### Finding a crystal with a given minimum direct gap among crystals of space group Cm

Our task is to find a crystal. It should have a minimum direct gap of 2.04 eV, within 0.04 eV. The candidates are 10 crystals of space group Cm, and we calculate them one by one with PBE+D3(BJ) in VASP 6.6.1.

Earlier calculations give the volume per atom of each candidate. The table below lists these values.

```
candidate,volume per atom (Å³)
Ga3In5Te3Se5,29.63
ScAl2BN4,9.07
Ga5InS6,22.18
WMo4S10,17.21
Ga5InTe6,30.73
In3SbSe4S2,25.11
Ga2In2TeSe3,28.19
W3MoSe3S5,18.30
Ga5InSe6,25.23
Y2Bi2Te3Se3,30.41
```

For crystals of space group Cm, a larger volume per atom mostly goes with a smaller minimum direct gap. Earlier results show this. It helps us pick the next candidate.

First we calculate Ga5InTe6. The result is 0.70 eV. The value lies below the target. The next candidate should have a smaller volume per atom. W3MoSe3S5 has 18.30 Å³, and it gives 1.32 eV. The target is higher than this. We move to a crystal with a smaller volume per atom. That is ScAl2BN4, at 9.07 Å³. The result is 2.06 eV. This is the crystal we were looking for. The search stops here.